For Ni4Si3Ge (R3), the biaxial strain in the (10-10) plane is sought at which the strain normal to the plane equals -3.1 % to within 0.4 %. The runs are done with PET-OMat-S in UPET. Runs are available only at -3, -1.5, +1.5 and +3 %.

A first calculation at -3 % yields 4.4 %. It is known that a crystal that is stretched in a plane usually gets thinner across it. The value so far being too high, -1.5 % was chosen next and gave 2.0 %. A linear estimate from the last two results puts the target near +1.7 %. The closest setting is +1.5 %, which gives -1.6 %. A straight line through the last two runs reaches the target at about +2.8 %. The nearest available setting, +3 %, gives -3.0 %. The value is close enough to the target, so no further run is needed. The search took four runs.